Crystals of space group P-6m2: screening by band gap

For 11 crystals of space group P-6m2, the band gap is not yet known. The crystal that reaches 2.7 eV, within 0.1 eV, is located by calculating the candidates successively with GLLB-SC in GPAW. Before these calculations, the structures were relaxed with a different method, r2SCAN+D3(BJ).

Each candidate is listed below with its mean atomic mass, a quantity already known:

```
candidate	mean atomic mass (u)
GaInSe2	86
WSeS	98
AlSe	53
GaSe	74
MoTeSe	101
WMoSe2S2	84
InSe	97
AlB7N8	13
WMoTe2Se2	115
MoSeS	69
GaS	51
```

The choice follows a trend seen in earlier results for crystals of space group P-6m2, in which a higher mean atomic mass mostly goes with a smaller band gap. Starting with WSeS, one obtains a band gap of 1.1 eV. This is too low, so a crystal with a lower mean atomic mass is taken next: MoSeS, whose mean atomic mass is 69 u. It gives 0.9 eV. The calculation for MoSeS does not follow the rule of thumb, as the result moves away from the target. Other factors besides the mean atomic mass are evidently involved, and further candidates are considered. Since the value is too low, AlB7N8 is calculated next, its mean atomic mass (13 u) being lower. The result is 5.1 eV. According to a linear estimate, a mean atomic mass of approximately 45 u should meet the target. The nearest of the remaining crystals is GaS, whose mean atomic mass is 51 u, and the calculation gives 2.7 eV. This value agrees with the target of 2.7 eV within the tolerance, so this crystal is the one sought.